### Finding the biaxial strain in the (001) plane that gives Al2CoAg (P4/mmm) a chosen volume per atom

The question is which biaxial strain in the (001) plane brings the volume per atom of Al2CoAg (P4/mmm) to 13.411 Å³, within 0.010 Å³. Runs with PBEsol in VASP 6.6.1 are used to find it. Runs could be carried out at -3, -2, -1 and 0 % and at no other setting.

At 0 %, the result is 13.613 Å³. The last result was too high. The correction follows from the fact that stretching a crystal usually gives it more volume. The next run was made at -2 %. This gave 13.495 Å³. Following a straight line through the two latest results, the target should lie near -3.4 %. The run is made at -3 % and yields 13.415 Å³. At -3 %, the value 13.415 Å³ lies within the tolerance. The search ends after three runs.